The maximum zone-centre phonon frequency without LO shift of HfO2 (rutile) is to reach 744.5 cm⁻¹, within 5.0 cm⁻¹, by a suitable choice of biaxial strain in the (001) plane. Calculations with PBE in Quantum ESPRESSO find it. Runs are possible only at -3, -1.5, 0, +1.5 and +3 %.

At 0 %, the first run gives 770.6 cm⁻¹. Too high. A single run does not tell the direction, so we try −3 % as well and get 825.1 cm⁻¹. The last two runs, joined by a straight line, meet the target at about +1.4 %. At +1.5 %, the nearest setting, the result is 743.8 cm⁻¹. This is within the tolerance, and the search stops here, after three runs.